Among 17 crystals that contain lutetium, one with a density of 5.602 g/cm³ within 0.200 g/cm³ is sought. Candidates are calculated one after another using r2SCAN in the unnamed code. The mean atomic mass of each candidate is already known and is listed below.

```
candidate            mean atomic mass (u)
Lu3InN4 (I4/mmm)                    86.97
Lu5Y2GaN8 (P4/mmm)                  77.15
LaLuIn2O6 (R32)                     63.95
LuNbSiGeO8 (I-4m2)                  41.38
Lu2BiP (P4/nmm)                    147.47
Lu3ScAl2Ga2O12 (R3)                 47.76
LaLuO3 (P3m1)                       72.38
LuYIn2 (Heusler)                   123.38
LuScZr2O7 (Imma)                    46.76
LuNbO4 (P-4m2)                      55.31
Lu3ZrTe4 (Pm-3m)                   140.82
NaLuRhSb (P-43m)                   105.66
Lu2O3 (P-3m1)                       79.59
LuAuGe (P6_3mc)                    148.19
LuSc3Al2Ga2O12 (R3)                 34.76
Lu2Fe3Si5 (Ibam)                    65.79
LuYGa2O6 (Imm2)                     49.93
```

In earlier work on crystals that contain lutetium, crystals with a higher mean atomic mass were mostly found to have a higher density. The search uses this tendency to select candidates.

The initial calculation, for LuNbSiGeO8, yields 6.104 g/cm³. The value lies above the target. The search therefore moves to LuSc3Al2Ga2O12, with a lower mean atomic mass of 34.76 u, and obtains 5.590 g/cm³. The result matches the target of 5.602 g/cm³ within the tolerance, so this is the crystal that was looked for.